## A survey of films that contain aluminium in search of a wanted ionisation energy

The question here is which of 9 films that contain aluminium has an ionisation energy of 6.691 eV, within 0.070 eV. The ionisation energy is calculated with PBE in SIESTA, one candidate at a time.

Earlier calculations give the band gap for every candidate, as listed in the following table.

```
candidate,crystal structure,film,band gap (eV)
Al2InP3(11-20),P3m1,4.0 Å,2.21
Sc2AlN3(10-10),P-3m1,5.4 Å,1.83
AlN(110),rock salt,5.7 Å,0.71
Al3Ga2AsP4(11-20),R3m,3.9 Å,2.08
Al2O3(11-20),R3m,10.6 Å,3.24
Sc2Al2InN5(110),C2/m,5.9 Å,0.58
AlGaSbAs(11-20),P3m1,6.3 Å,0.64
AlGaS3(001),C2/m,13.8 Å,1.35
Al2SbAs(100),P-4m2,19.1 Å,0.64
```

Earlier results help here. Among films that contain aluminium, those whose band gap is larger mostly have an ionisation energy that is higher, and this guides the choice.

The first candidate is Sc2Al2InN5(110), and its ionisation energy comes out as 3.277 eV. Since the result is too low, we move to Al2InP3(11-20), whose band gap of 2.21 eV is larger. Its result is 5.756 eV. The result is too low. Following the rule of thumb, we pick Al2O3(11-20), which has a larger band gap of 3.24 eV, and obtain 6.723 eV. That settles the search: this crystal is the one that was looked for.